Calculations with PET-OMat-S in UPET 0.3.1 are made for one candidate at a time to find which of 12 crystals of space group R3m has a maximum zone-centre phonon frequency without LO shift of 307.58 cm⁻¹ to within 20.00 cm⁻¹. The candidates and their bulk moduli, as obtained in earlier calculations, are listed here.

| candidate | bulk modulus (GPa) |
|---|---|
| AlGa2BAs4 | 69.26 |
| TiNbSiC | 164.67 |
| NiAgAsCl | 60.96 |
| Li2MgGe2Pb | 37.22 |
| Y2Sc4GaN7 | 180.10 |
| TiCrCN | 214.76 |
| In4SbAs2P | 45.32 |
| InBSbN | 82.94 |
| GaB3SbAs3 | 94.88 |
| ZnGeAsP | 59.35 |
| GaIn7Sb7As | 38.81 |
| Y3Sc3AlN7 | 174.37 |

The choice of candidates follows a trend seen earlier for crystals of space group R3m. Where the bulk modulus is higher, the maximum zone-centre phonon frequency without LO shift is mostly higher as well.

Run 1: AlGa2BAs4, 613.47 cm⁻¹.

Above target. The next candidate, GaIn7Sb7As, has a lower bulk modulus of 38.81 GPa and returns 194.50 cm⁻¹.

Fitting a straight line to the last two results gives a bulk modulus near 47.03 GPa. In4SbAs2P, with 45.32 GPa, is closest among those left and returns 288.42 cm⁻¹.

The search ends here with this crystal. Total: three runs.